For Re2WSe3S3 (single layer), a band gap of 0.94 eV is wanted, with a tolerance of 0.01 eV. The biaxial strain in its plane is changed from run to run, and the band gap is calculated each time with HSE06@PBE in GPAW. The crystal structures used here had been relaxed beforehand with a different method, PBEsol. For this question, the settings at which runs can be carried out are -2, -1, 0, +1 and +2 %, and no others.

First, the calculation is run at 0 %, giving 0.80 eV. This value is too low. From a single run it cannot be told in which direction to go, so a second run is made at -2 %. It gives 0.64 eV. If a straight line is drawn through the last two results, the target is reached at about +1.7 %. The run is made at the nearest available setting, +2 %, and gives 0.94 eV. The target is therefore met within the tolerance, and the search ends here after three runs.